# Biaxial strain in the (110) plane and the volume per atom of FeCoMo4B4 (P4/m)

We look for the biaxial strain in the (110) plane that brings the volume per atom of FeCoMo4B4 (P4/m) to 10.410 Å³ (tolerance 0.030 Å³), calculating with PBE in GPAW. Runs are only possible at the settings -2, -1, 0, +1 and +2 %.

The first run, at +1 %, gives 10.558 Å³.

Stretching a crystal usually gives it more volume. With the value so far too high, the search continues at 0 %, which yields 10.424 Å³.

The result lies within the tolerance, and the search ends after two runs.